A target bulk modulus among crystals that contain aluminium

The goal is to find, among 8 crystals that contain aluminium, a crystal whose bulk modulus is 40 GPa to within 1 GPa. The bulk modulus was computed with GFN1-xTB in tblite, candidate by candidate. For each candidate, the volume per atom is already available from earlier calculations:

```
candidate    structure  volume per atom (Å³)
AlGaInAs3           P1                 23.38
Al4GaInP6           Cm                 22.31
Al6AsP5          P-4m2                 21.47
Al3Ga3As4P2     Pmn2_1                 22.37
AlB5As2P4         P3m1                 13.89
Al4AsP3          I-42m                 21.43
Al3As2P           C222                 21.51
AlGa2P3          I-4m2                 22.10
```

What helps here is that, in earlier results for crystals that contain aluminium, a larger volume per atom has mostly come with a lower bulk modulus. So the volume per atom can guide which one to check.

First up: Al3As2P, with a bulk modulus of 69 GPa. Too high. Moving to a larger volume per atom, the next candidate is Al3Ga3As4P2 (22.37 Å³), which gives 64 GPa. That's above the target. Next is AlGaInAs3, whose volume per atom is larger at 23.38 Å³, and it gives 40 GPa. This crystal fits 40 GPa, which means the search is over after three runs.